To find the biaxial strain in the (001) plane that brings the volume per atom of Cu10Hg2Sb4S13 (I-42m) to 19.307 Å³ within 0.030 Å³, a series of PBEsol calculations was run in GPAW. Calculations are, however, available only at -2, -1, 0, +1 and +2 %, so the answer must be drawn from these settings alone.

We begin at +1 %, which gives 19.573 Å³. −1 % is the setting taken next. The reasoning is straightforward: the value is at present too high, and stretching a crystal usually gives it more volume. At −1 % the calculation gives 19.292 Å³. With the target met to within the tolerance, nothing further is required. An interpolation between the calculated points puts the exact value of 19.307 Å³ at roughly −0.89 %.